The task is to find the pressure at which W3Mo5N8 (P-3m1) has a lattice parameter a of 2.83 Å, within 0.01 Å. Calculations with CHGNet 0.3.0, run in the chgnet package, provide the answer. The available runs cover 0, 3, 6 and 12 GPa and nothing in between.

We start at 6 GPa and obtain 2.85 Å. The value so far is too high. Since pressure usually shortens the lattice parameters, the next setting to try is 12 GPa, which gives 2.83 Å. The value meets the target of 2.83 Å within the tolerance. The search is complete after two runs.